**Finding the share of P replaced by Sb at which GaAlP2 (Cm) reaches a target shear modulus**

This section seeks the share of P replaced by Sb that brings the shear modulus of GaAlP2 (Cm) to 37 GPa, within 1 GPa. The calculations are done with PET-OMAD-S in UPET 0.3.1. Within this work, runs are possible at 33.3, 50, 83.3 and 100 % and at no other settings.

Starting at 83.3 %, the calculation gives 29 GPa.

One run does not reveal in which direction a higher value lies, so a second run is made at 100 %. The result is 28 GPa.

Going the other way, the next run is at 50 % and gives 33 GPa.

Although the last step moved toward the target, it fell short, and 33.3 % is tried next, giving 38 GPa.

The tolerance is satisfied at this point, which concludes the search.

By interpolation between the runs, the exact value of 37 GPa corresponds to about 36.6 %.

For reference, every run discussed in this section is collected in the following table in chronological order.

\begin{tabular}{lr}
\hline
share replaced (\%) & shear modulus (GPa) \\
\hline
83.3 & 29 \\
100 & 28 \\
50 & 33 \\
33.3 & 38 \\
\hline
\end{tabular}